For LiCuS (P6_3/mmc), the biaxial strain in the (0001) plane is varied until the minimum direct gap is within 0.01 eV of 1.31 eV. All runs use r2SCAN in the unnamed plane-wave code. Calculations are available only at 0, +1, +2 and +3 %.

The first run, at +2 %, gives 1.19 eV. Too low. To find the direction, the next run is made at +3 %, giving 1.13 eV. From the last two points, a straight line predicts the target at about 0.0 %. Running at 0 %, the nearest available value, gives 1.31 eV. This value meets the target within the tolerance, and the search is finished after three runs.